At which pressure does the lattice parameter a of GeSn2C (P-4m2) reach 3.85 Å, within 0.01 Å? This is answered by calculations with PBEsol in SIESTA. Only the settings 0, 2, 4 and 6 GPa can be computed.

The search starts at 0 GPa. The result there is 3.95 Å. The value so far is too high. Since pressure usually shortens the lattice parameters, the next setting is 4 GPa, which gives 3.88 Å. A straight line through the last two runs reaches the target at about 5.7 GPa. The nearest available setting is 6 GPa, which gives 3.85 Å. This meets the target of 3.85 Å within the tolerance. The search is complete.